Which of the sheets that contain gallium has the wanted ionisation energy

The question is which of these 11 sheets that contain gallium has an ionisation energy of 6.31 eV, within 0.07 eV. The ionisation energy is calculated with r2SCAN+D3(BJ) in GPAW, one candidate at a time.

The band gap of each candidate is already known from earlier calculations:

| candidate | form | band gap (eV) |
|---|---|---|
| GaS | parallel, S over S | 2.56 |
| GaIn5Te3Se3 | single layer | 1.90 |
| GaIn5Se4S2 | 2 layers | 1.53 |
| Al2GaTe3 | 2 layers | 1.89 |
| Ga5InTe6 | 2 layers | 1.28 |
| Ga3In3Se4S2 | single layer | 2.07 |
| GaTeCl | 2 layers | 2.65 |
| GaSe | turned 180°, Se over Ga | 2.11 |
| GaIn2Se3 | single layer | 2.16 |
| Ga2In4TeSe5 | single layer | 1.52 |
| GaInS3 | single layer | 2.66 |

The choice follows a trend seen in earlier results for sheets that contain gallium: those with a larger band gap mostly have a higher ionisation energy as well.

Starting with Al2GaTe3, the calculated ionisation energy is 5.16 eV. To bring the value up, the next candidate has a larger band gap: GaInS3 (2.66 eV). The result is 7.12 eV. That is too high, so the next pick has a smaller band gap: Ga3In3Se4S2, with 2.07 eV. It gives 6.19 eV. A linear estimate from the last two points places the target near a band gap of 2.15 eV. The nearest candidate left is GaIn2Se3 (2.16 eV), which gives 6.17 eV. This run on GaIn2Se3 did not follow the expected trend, so the band gap is not the only thing that counts. The search continues. Since the value falls short, a candidate with a larger band gap comes next. That is GaS (2.56 eV), which gives 6.32 eV. This is close enough to 6.31 eV, and the search ends here after five runs.